# Tuning the strain normal to the plane of Al2SbP (R3m) by biaxial strain in the (0001) plane

The aim is to find the biaxial strain in the (0001) plane at which Al2SbP (R3m) has a strain normal to the plane of 1.1 % to within 0.1 %. Each run is a PBEsol calculation in GPAW. The accessible settings are limited to -2, -1, +1 and +2 %.

Starting from +2 % gives -1.1 %. The search moves to +1 %, because the value is too low and a crystal that is stretched in a plane usually gets thinner across it. The result there is -0.5 %. The last two runs, joined by a straight line, point to about -1.7 %. At -2 %, the nearest setting available, the result is 1.1 %. The search ends at -2 %, which gives 1.1 % and so meets the target.